**Tuning the extinction coefficient at 193 nm of Ge3PbTe4 (R3m) by pressure**

We searched for the pressure that brought the extinction coefficient at 193 nm of Ge3PbTe4 (R3m) to 2.04, to within 0.01, using r2SCAN calculations in VASP 6.6.1. Only a fixed set of settings was available for the simulations: 0, 1, 2 and 3 GPa.

The first run, at 0 GPa, gave 1.90. An extreme setting opened the search and produced a value below the target. The next step therefore went the only way left, to 2 GPa, where the result was 1.97. The change was in the right direction but too small, so 3 GPa was tried next and gave 2.04. With that, the target of 2.04 was met, and the search stopped.